### Searching sheets that contain chlorine for a given electron affinity

Which of 8 sheets that contain chlorine has an electron affinity of 2.33 eV, to within 0.09 eV? We calculate the electron affinity for one candidate at a time, using LDA in GPAW. Before these calculations, the structures were relaxed with r2SCAN+D3(BJ), a different method.

The table below lists, for each candidate, the band gap obtained in earlier calculations.

```
candidate,form,band gap (eV)
ScAlCl6,2 layers,3.65
YCl3,single layer,4.75
MgCl2,2 layers,4.18
AlCl3,4 layers,5.21
CdCl2,4 layers,3.40
AlClO,2 layers,5.74
Cd3Br4Cl2,2 layers,3.10
BeCl2,2 layers,6.09
```

Earlier results for sheets that contain chlorine show that band gap and electron affinity mostly move in opposite directions, so that a larger band gap tends to go with a smaller value of electron affinity. We use this to guide the choice among the candidates. First we calculate ScAlCl6 and obtain an electron affinity of 4.51 eV. This is too high, so we turn to a crystal with a larger band gap: AlClO, whose band gap is 5.74 eV. It gives 2.26 eV. We have therefore found the crystal we were looking for, after two runs in total.